This search asks which of 13 crystals that contain tellurium has a maximum zone-centre phonon frequency without LO shift of 778.2 cm⁻¹ to within 30.0 cm⁻¹. Candidates are calculated one by one with PBEsol, using VASP.

From earlier calculations, the candidates have the following volumes per atom.

| candidate | structure | volume per atom (Å³) |
|---|---|---|
| BaMgCdTeO6 | F-43m | 12.56 |
| WTeO6 | P4mm | 13.63 |
| Li2AlPTe | P4/mmm | 19.15 |
| Zn4TeS3 | P3m1 | 21.29 |
| AuSbTe2 | R3m | 26.39 |
| MoTeS | F-43m | 21.74 |
| In3CuP2Te2 | P-4m2 | 27.46 |
| BaPdTe | I4_1md | 28.32 |
| Cd2TeS | P4/mmm | 23.65 |
| Zn2GaCuTe4 | I-42m | 27.37 |
| AgTe2Se | I4/mmm | 24.87 |
| AlCd2AgTe4 | I-42m | 32.04 |
| FeNiTe2 | P-3m1 | 17.13 |

In earlier results for crystals that contain tellurium, a larger volume per atom usually came with a lower maximum zone-centre phonon frequency without LO shift. The search makes use of this. The first candidate is Zn4TeS3, and its maximum zone-centre phonon frequency without LO shift comes out as 334.4 cm⁻¹. This is too low, so we go to a crystal with a smaller volume per atom: BaMgCdTeO6, whose volume per atom is 12.56 Å³. It gives 775.7 cm⁻¹. So this is the crystal that matches the target of 778.2 cm⁻¹, and the search ends.